Using PET-OMat-S in UPET 0.3.1, the Debye temperature is calculated for candidates from a set of 10 crystals of three elements, one after another, until one reaches 254.71 K within 10.00 K.

The mean atomic mass of each candidate is already known and is listed in the table below.

| candidate | structure | mean atomic mass (u) |
|---|---|---|
| TaCrN2 | P4/mmm | 65.2 |
| YGaPt | P-62m | 117.9 |
| Al3CoNi | R3m | 39.7 |
| Sc3AlN4 | Pmmm | 27.2 |
| AlMo4C3 | P6_3/mmc | 55.9 |
| LaNbC2 | R-3m | 64.0 |
| Mg8Si3Ge | Pm-3m | 29.3 |
| Pb4SeS3 | Pm-3m | 125.5 |
| Ga6Sb5P | Pmm2 | 88.2 |
| AlCuRh | P3m1 | 64.5 |

The choice is guided by earlier results for crystals of three elements, in which a higher mean atomic mass was mostly accompanied by a lower Debye temperature. The search begins with Mg8Si3Ge, and the calculation gives 527.08 K. This is too high, so the next candidate should have a higher mean atomic mass: AlCuRh, with 64.5 u. It gives 384.46 K. The last two results, joined by a straight line, indicate a mean atomic mass of about 96.5 u. The next candidate is therefore Ga6Sb5P, whose mean atomic mass of 88.2 u is closest, and the calculation gives 261.35 K. Since this result is within the tolerance of the target value, the search among the candidates is complete.